## Which of the crystals that contain arsenic has the wanted elastic constant C44?

The goal is an elastic constant C44 of 18.44 GPa, within 2.00 GPa. There are 11 crystals that contain arsenic to choose from, and each is calculated with HSE06 in the unnamed plane-wave code only when needed. The table below lists the mean nearest-neighbour distance of every candidate, taken from earlier calculations.

```
candidate   structure  mean nearest-neighbour distance (Å)
Al2GaSbAs2       P3m1                                 2.49
Ta6As5P         P-62m                                 2.58
GaB2SbAs2        P3m1                                 2.15
Sr2NiCuAs2      P-6m2                                 2.67
SrTaNiAs2       I-4m2                                 2.66
AlB2SbAs2        P3m1                                 2.20
SrIrAs       P6_3/mmc                                 2.71
AgAsN2          I-42d                                 1.94
SrTiNiAs2       I-4m2                                 2.63
ZnAl2SiAs4      I-42m                                 2.40
ZnGa2SiAs4      I-42m                                 2.40
```

To pick the next candidate, we use a trend seen in earlier results for crystals that contain arsenic: a larger mean nearest-neighbour distance mostly comes with a lower elastic constant C44.

Starting with ZnGa2SiAs4, the result is 60.77 GPa. Since the result is too high, we pick a crystal with a larger mean nearest-neighbour distance, namely SrTiNiAs2 (2.63 Å), and get 22.21 GPa. Next, a linear estimate from the last two results gives a mean nearest-neighbour distance of about 2.65 Å, so SrTaNiAs2 (2.66 Å) is calculated. It gives 19.01 GPa. Here the search ends, since this is the crystal we wanted.